The aim was to find the biaxial strain in the (100) plane that brings the band gap of HfTi3O8 (C222) to 2.287 eV, within a tolerance of 0.003 eV, on the basis of PBE calculations carried out in CP2K 2026.2. The geometries were taken from earlier relaxations performed with PBEsol. Runs can be carried out only at -3, -1.5, 0, +1.5 and +3 %, with no intermediate settings.

At -3 %, the initial run returns 2.113 eV. With the first run placed at one end of the range of settings and its result too low, all remaining candidates lie on a single side. Among them, -1.5 % comes next, and it gives 2.187 eV. According to a linear estimate from the last two runs, the target is reached at about +0.5 %. At 0 %, the closest available setting, we find 2.241 eV.

From a straight line through the last two points, the target should lie at roughly +1.3 %. The run at +1.5 %, the nearest setting available, yields 2.278 eV. This moves toward the target without reaching it, and the next run, further on at +3 %, yields 2.286 eV. This agrees with the target of 2.287 eV within the tolerance, and the search therefore ends here.